Bulk modulus across crystals that contain nickel and the search for a target value

Using PET-OMat-S in UPET 0.3.1, the bulk modulus of 11 crystals that contain nickel is calculated one at a time until one comes to 170.11 GPa, within 3.00 GPa. From earlier calculations, the volume per atom of each candidate is already known. Here they are:

```json
[
  {"candidate": "Ti6ZnNi", "structure": "Pm-3", "volume per atom (Å³)": 15.6},
  {"candidate": "Fe4Ni3Pt", "structure": "I4/mmm", "volume per atom (Å³)": 12.0},
  {"candidate": "NiPdSn2", "structure": "Pmn2_1", "volume per atom (Å³)": 18.5},
  {"candidate": "Al4NiPtIrRu", "structure": "Pmmm", "volume per atom (Å³)": 13.4},
  {"candidate": "Ti3Ni2Mo", "structure": "P4/mmm", "volume per atom (Å³)": 14.4},
  {"candidate": "Ni3Au", "structure": "Cu3Au type", "volume per atom (Å³)": 12.6},
  {"candidate": "CoNi2Pt3", "structure": "P4/mmm", "volume per atom (Å³)": 13.4},
  {"candidate": "ZrNi2IrSi4", "structure": "Pm", "volume per atom (Å³)": 14.3},
  {"candidate": "CoNi2Mo2Si4", "structure": "P3m1", "volume per atom (Å³)": 14.1},
  {"candidate": "Ti4Co3Ni", "structure": "Im-3m", "volume per atom (Å³)": 13.3},
  {"candidate": "CrNiB8", "structure": "P2/m", "volume per atom (Å³)": 7.4}
]
```

The choice was guided by earlier results for crystals that contain nickel, where those with a larger volume per atom mostly had a lower bulk modulus. Starting with ZrNi2IrSi4, the result was 152.12 GPa. The result lies below the target. The next candidate was Ti4Co3Ni, with a smaller volume per atom of 13.3 Å³, and it gave 150.97 GPa. Against the rule of thumb, Ti4Co3Ni took the result further from the target. So the volume per atom is only part of the picture, and the search continues. Since the result is below the target, I moved to a smaller volume per atom and took Fe4Ni3Pt (12.0 Å³), which gave 170.85 GPa. That matches the target of 170.11 GPa within the tolerance, so this is the crystal I was looking for. It took three runs to find it.